For BaMoO3 (cubic perovskite), runs with r2SCAN in VASP were used to locate the pressure that gives a density of 7.288 g/cm³ ± 0.010 g/cm³. Calculations are available only at the following settings: 0, 2, 4 and 6 GPa.

A first calculation at 0 GPa gives 7.072 g/cm³.

As pressure raises the density, and the value obtained so far was too low, the search continued with 2 GPa. The result was 7.144 g/cm³.

A straight line through the last two runs reaches the target at about 6.0 GPa. The nearest available setting is 6 GPa, which gives 7.281 g/cm³.

As the result falls within the tolerance, the search is complete.